### Which of the films that contain tantalum has the wanted work function

The aim is a work function of 4.65 eV, within 0.05 eV, among 11 films that contain tantalum. Each candidate gets its own PBE calculation in VASP 6.6.1. Previous calculations give these mean nearest-neighbour distances for the candidates.

| candidate | crystal structure | film | mean nearest-neighbour distance (Å) |
|---|---|---|---|
| TiTaRu2(110) | Heusler | 6.6 Å | 2.65 |
| Ta2C(10-10) | CdI2 type | 10.8 Å | 2.16 |
| TaCo2Ag(110) | Heusler | 4.3 Å | 2.46 |
| Ta2VCN2(010) | Amm2 | 18.1 Å | 1.99 |
| TaAs(100) | I4_1md | 6.9 Å | 2.58 |
| TaC(001) | rock salt | 17.9 Å | 2.20 |
| TaNi3(100) | Pmmn | 8.5 Å | 2.51 |
| Ta2Co(101) | I4/mcm | 9.7 Å | 2.52 |
| TaNbSb2(010) | Imm2 | 3.7 Å | 2.75 |
| TaP(110) | I4_1md | 7.1 Å | 2.46 |
| TaWMo(010) | Fmm2 | 9.2 Å | 2.73 |

Earlier results for films that contain tantalum show that those with a larger mean nearest-neighbour distance mostly have a larger work function. This guides the choice among the candidates. Ta2VCN2(010) is calculated first and gives 4.25 eV. Too low. Next is TaC(001), which has a larger mean nearest-neighbour distance (2.20 Å), giving 3.60 eV. The result for TaC(001) moved away from the target, against the rule of thumb, so mean nearest-neighbour distance is not all that counts. The search goes on. With the value too low, TaNbSb2(010) comes next for its larger mean nearest-neighbour distance of 2.75 Å, and it gives 4.81 eV. The linear estimate from the last two results is a mean nearest-neighbour distance of about 2.68 Å. Of the crystals left, TiTaRu2(110), at 2.65 Å, is nearest, and it gives 4.53 eV. The two most recent results, joined by a straight line, point to a mean nearest-neighbour distance of roughly 2.69 Å. TaWMo(010), with 2.73 Å, is the nearest remaining candidate, and its calculation gave 4.64 eV. Close enough to 4.65 eV. This crystal is the one, found after five runs.